The question is at which biaxial strain in the (001) plane the density of CdZnS2 (P-4m2) reaches 4.606 g/cm³, within 0.010 g/cm³. I answer it with Stillinger-Weber calculations in LAMMPS 22 Jul 2025. I can run the calculations at -4.5, -3, -1.5 and 0 % and at no other settings.

Starting at -3 %, I get a value of 4.682 g/cm³.

So far the value comes out too high. I choose 0 % next because stretching a crystal usually lowers its density, and it gives 4.533 g/cm³.

A straight line through the last two results points to about -1.5 %. I run -1.5 %, the closest setting available, and it gives 4.606 g/cm³.

That is within the tolerance, and the search stops here.